Finding a crystal with a required mean nearest-neighbour distance among crystals that contain platinum

Our question is which of 11 crystals that contain platinum has a mean nearest-neighbour distance equal to 2.602 Å, within a tolerance of 0.020 Å. We answer it by calculating one candidate at a time, with LDA in SIESTA. The following table lists the known mean atomic mass of each crystal.

<table>
<tr><th>candidate</th><th>structure</th><th>mean atomic mass (u)</th></tr>
<tr><td>ZnNiPt2</td><td>C2/m</td><td>129</td></tr>
<tr><td>Co2PtIrSi4</td><td>Pm</td><td>77</td></tr>
<tr><td>NbPtS4</td><td>C2/m</td><td>69</td></tr>
<tr><td>VPt3Se7S</td><td>P3m1</td><td>102</td></tr>
<tr><td>TaPt</td><td>P4/mmm</td><td>188</td></tr>
<tr><td>Pt2Ir2SiGe3</td><td>Pm</td><td>128</td></tr>
<tr><td>Ni2Pt3Si3Ge2</td><td>Cmmm</td><td>93</td></tr>
<tr><td>CaPt5</td><td>P6/mmm</td><td>169</td></tr>
<tr><td>CuPt2</td><td>CdI2 type</td><td>151</td></tr>
<tr><td>Co3Pt2Re3</td><td>P-6m2</td><td>141</td></tr>
<tr><td>Ni3PtSi4</td><td>Pm</td><td>60</td></tr>
</table>

Earlier results for crystals that contain platinum show that those with a higher mean atomic mass mostly have a larger mean nearest-neighbour distance. We use this trend to guide our choice.

1. The first candidate is TaPt, with a calculated mean nearest-neighbour distance of 2.767 Å.
2. We are above the target, so we look for a lower mean atomic mass. The choice falls on CuPt2, with 151 u, which gives 2.593 Å.

This crystal meets the target within the tolerance, which concludes the search.